**Picking out a crystal with the right ionisation energy from films with (010) faces**

The task is to pick, from 8 films with (010) faces, a crystal whose ionisation energy is 7.30 eV, give or take 0.20 eV. Each candidate is calculated in turn with HSE06, using VASP 6.6.1. The crystal structures used here were relaxed beforehand with a different method, r2SCAN.

Here are the candidates together with their band gaps, taken from earlier calculations.

| candidate | crystal structure | film | band gap (eV) |
|---|---|---|---|
| TaVO5(010) | P2_1/m | 9.3 Å | 2.618 |
| Si2GeN4(010) | P2_1/m | 7.4 Å | 2.267 |
| ScOF(010) | P2_1/c | 10.2 Å | 3.512 |
| Sc5GaN6(010) | C2/m | 14.1 Å | 1.629 |
| FeAsSe(010) | P2_1/c | 8.7 Å | 0.261 |
| ZrGeO4(010) | P2_1/c | 7.0 Å | 4.503 |
| Al2GaInSb4(010) | Cm | 8.8 Å | 1.343 |
| V2CdO6(010) | C2/m | 5.4 Å | 4.160 |

Earlier calculations on films with (010) faces show a trend that guides our choice: crystals of this kind with a larger band gap mostly have a higher ionisation energy.

Our first choice is FeAsSe(010), and the calculation gives 4.65 eV. Too low. So the next pick has a larger band gap. Si2GeN4(010), with 2.267 eV, gives 6.60 eV. If we draw a straight line through the last two results, it reaches the target at a band gap of roughly 2.987 eV. The closest remaining candidate is TaVO5(010) (2.618 eV), which gives 7.39 eV. This matches the target of 7.30 eV, so this crystal is the one we were looking for. The search took three runs.